This section describes how I searched 12 crystals of two elements for a Debye temperature of 256.94 K (within 10.00 K), computing the Debye temperature for each candidate in turn with PBEsol in VASP.

The table below gives the volume per atom of every candidate, taken from earlier calculations.

```
candidate    structure  volume per atom (Å³)
SiSn         rock salt                  21.7
NaI          rock salt                  32.7
PdSi         CsCl type                  13.8
BaAl4             Fmmm                  22.9
SiO2            rutile                   7.9
HfOs         CsCl type                  16.7
AlSb       zinc blende                  29.3
TaCu            P4/mmm                  14.6
YAl3        Cu3Au type                  18.8
BaH2          fluorite                  20.6
Pd3Ir       Cu3Au type                  14.3
NiRu2            P-3m1                  12.6
```

Among crystals of two elements, a larger volume per atom has mostly gone with a lower Debye temperature in earlier results, and I chose candidates accordingly.

The first candidate is HfOs, whose Debye temperature comes out as 341.27 K. The value is above the target. Moving to a larger volume per atom, I calculated BaH2, whose volume per atom is 20.6 Å³, and found 262.21 K. The search therefore ends here, with this crystal as the one sought.